## Finding the pressure at which MgZnSe2 (R-3m) reaches a target density

Which pressure gives MgZnSe2 (R-3m) a density of 5.15 g/cm³, within 0.01 g/cm³? Runs with PBE in GPAW 26.7.0 are carried out until this is settled. The setup permits calculations at 0, 0.5, 1 and 1.5 GPa, and no other values can be chosen.

At 0 GPa, the calculation yields 5.11 g/cm³. Because the current value is too low and pressure raises the density, the setting is moved accordingly. The run at 0.5 GPa gives 5.15 g/cm³. The result falls within the tolerance, and the search stops after two runs.